The question considered here is which of 11 crystals that contain silicon has an effective hole mass of 5.44 mₑ, within 0.10 mₑ. The effective hole mass is calculated for one candidate at a time with r2SCAN in VASP.

The table below gives, for each candidate, the band gap obtained in earlier calculations.

\begin{tabular}{lrr}
\hline
candidate & structure & band gap (eV) \\
\hline
Al2Ga2SiO8 & Cm & 4.1 \\
Hf4Ti2SiGeO16 & P-4m2 & 4.3 \\
Si3Ge2 & Imm2 & 0.6 \\
MgZnSiGeN4 & P1 & 3.5 \\
SiGeSn4O8 & P3m1 & 1.4 \\
Al2SiO5 & Pnma & 6.0 \\
Sr3Si2Sb4 & C2/c & 0.8 \\
ZrSiGe2O6 & Amm2 & 3.0 \\
Hf5SiN8 & F-43m & 1.5 \\
Zn4SiSnO8 & F-43m & 2.0 \\
ZrSi4Ge2SnO16 & Cm & 3.3 \\
\hline
\end{tabular}

Among crystals that contain silicon, a larger band gap has generally gone together with a larger effective hole mass in earlier results, and the search makes use of this.

1. Starting with MgZnSiGeN4, one obtains an effective hole mass of 1.36 mₑ.
2. This is too low, so a crystal with a larger band gap is taken next: Hf4Ti2SiGeO16, whose band gap is 4.3 eV. It gives 5.42 mₑ.

Its value lies within the tolerance, and this crystal is accordingly the one that was sought. The search required two runs.